The volume per atom of HfTaNb4N6 (Amm2) as a function of strain along [010] under uniaxial stress, with a search for a target value

I look for the strain along [010] under uniaxial stress at which the volume per atom of HfTaNb4N6 (Amm2) comes to 10.72 Å³, within 0.01 Å³, using r2SCAN in the unnamed code. Runs were possible only at -3.6, -2.4, -1.2 and 0 %, so the answer is limited to these settings.

The first run, at 0 %, gives 10.79 Å³.

So far the result is too high, and stretching a crystal usually gives it more volume. I therefore tried -1.2 % next and got 10.72 Å³.

That is close enough to the target of 10.72 Å³, and the search ends here.